The question here is which biaxial strain in the (001) plane sets the c-axis lattice thermal conductivity at 300 K of AlAs (zinc blende) to 76.6 W/(m K), within 0.4 W/(m K), and we answer it with PET-OMat-S calculations in UPET. Only the settings -1.5, -0.75, +0.75 and +1.5 % are open to calculation.

Our first run uses -0.75 % and returns 75.5 W/(m K). Since the result is too low and one run does not fix the direction, a second run follows at +1.5 %. It gives 69.7 W/(m K). From a linear estimate through the last two runs, the target lies at about -1.18 %. The closest setting we can use is -1.5 %, which gives 76.8 W/(m K). With this value inside the tolerance, no further run is needed.